Among 15 point defects in crystals that contain selenium, I searched for one with a change in volume per atom within 0.10 % of 0.44 %, calculating the candidates one at a time with r2SCAN+D3(BJ) in VASP 6.6.1. Values of the distance to the site's neighbours from earlier calculations are available for all candidates. They are listed here.

```
candidate   crystal structure                      defect  mean distance to neighbours (Å)
ZrPtTeSe3                P3m1  Bi-doped, cell of 24 atoms                             2.74
Ga2In2Se3S               P3m1  Mn-doped, cell of 32 atoms                             2.46
TaWSe2S2                 P3m1                     12.5% P                             2.41
Sn2SeS3                    Cm                    8.33% As                             2.71
ZrTiSe2S2                P3m1  Br-doped, cell of 24 atoms                             2.71
Mo2SeS3                P2_1/m                     8.33% P                             2.40
W4Te3Se5                 P3m1                       20% P                             2.39
Se                     P3_121   I-doped, cell of 27 atoms                             2.76
Sb2Te2Se                 R-3m  Bi-doped, cell of 35 atoms                             3.05
TiSn2Se3S3               P3m1                    12.5% Bi                             2.74
GaSe                    P-6m2                    6.25% Ir                             2.37
WMoTeSe3                P-3m1                      25% In                             2.87
BiSeI                    Pnma   S-doped, cell of 24 atoms                             2.79
TiNbSe                 P4/nmm  Te-doped, cell of 24 atoms                             2.80
W4TeSe6S                 P3m1   I-doped, cell of 48 atoms                             2.76
```

For point defects in crystals that contain selenium, earlier results indicate that a larger distance to the site's neighbours mostly goes with a larger change in volume per atom, and I chose the candidates with this in mind. For the first candidate, GaSe with 6.25% Ir, the change in volume per atom is -4.13 %. The result lies below the target, so the next candidate was WMoTeSe3 with 25% In, with a larger distance to the site's neighbours of 2.87 Å. Its result is 2.45 %. The result lies above the target, so the next candidate was Sn2SeS3 with 8.33% As, with a smaller distance to the site's neighbours of 2.71 Å. Its result is 0.37 %. I therefore take this crystal as the answer to the search, after three runs in total.